Finding a suitable minimum direct gap among crystals that contain niobium

Among 10 crystals that contain niobium, we look for one with a minimum direct gap of 3.04 eV, within 0.04 eV. The minimum direct gap is calculated with G0W0@PBE using ABINIT 10.8.3, for one candidate after another. The crystal structures were relaxed beforehand with PBE, a different method from the one used for these values.

The mean atomic mass is already known for every candidate and is listed in the table below.

```
candidate	structure	mean atomic mass (u)
YNbO4	P-4m2	41.0
LaNbO4	P-4m2	49.3
YNbO4	Cmmm	41.0
NbAlO4	P-4m2	30.6
KNbO3	cubic perovskite	36.0
ScNbO4	P-4m2	33.6
NbFeSb	half-Heusler	90.2
RbNbO3	cubic perovskite	45.3
KNbSO2	P4mm	39.2
NaNbO3	cubic perovskite	32.8
```

The choice is guided by earlier results for crystals that contain niobium. In these, a higher mean atomic mass mostly comes with a smaller minimum direct gap. Our first choice is LaNbO4, and its minimum direct gap turns out to be 2.93 eV. Below the target: a lower mean atomic mass is needed, and RbNbO3, at 45.3 u, gives 2.67 eV. Here the result for RbNbO3 went the wrong way, against what the rule of thumb suggests. The mean atomic mass is therefore not all that counts. We continue with the search. As the value falls short of the target, a crystal with a lower mean atomic mass is chosen next. This is KNbSO2, at 39.2 u, and the result is 3.58 eV. This is too high, so a crystal with a higher mean atomic mass comes next: YNbO4 (P-4m2), with 41.0 u. It gives 3.02 eV. Since the result lies within the tolerance of the target, this is the crystal we were searching for.